Using the unnamed code with PBEsol, I determine at which share of S replaced by Te the volume per atom of Mg2SeS (R-3m) is 19.9 Å³, to within 0.2 Å³. My calculations are restricted to the settings 0, 25, 50, 75 and 100 %, so I cannot evaluate any value in between.

At 0 %, the first calculation yields 18.8 Å³. The first run, at the extreme end of the available settings, gave a result that was too low, so only the settings on one side of it remain. I continue with 50 %, which gives 20.9 Å³. From a straight line through the last two results, I expect the target near 26 %. At 25 %, the nearest setting I can use, the result is 19.9 Å³. With this the target is met, and I close the search after three runs.